Adjusting the volume per atom of HfNb2CN2 (Imm2) by varying the strain along [010] under uniaxial stress

A search was made for the strain along [010] under uniaxial stress at which the volume per atom of HfNb2CN2 (Imm2) equals 11.06 Å³ to within 0.02 Å³, using PBEsol as implemented in VASP 6.6.1. Only the settings -2.4, -1.2, 0, +1.2 and +2.4 % can be examined, as the runs are restricted to these values.

A first run at 0 % produces 11.01 Å³. It is known that stretching a crystal usually gives it more volume. As the result so far was too low, the search continued with +1.2 %, yielding 11.09 Å³. The neighbouring settings 0 % and +1.2 % enclose the target of 11.06 Å³, yet both results miss it by more than the tolerance. The best available choice is therefore +1.2 %, which gives 11.09 Å³. A straight line between the two results meets the target near +0.8 %.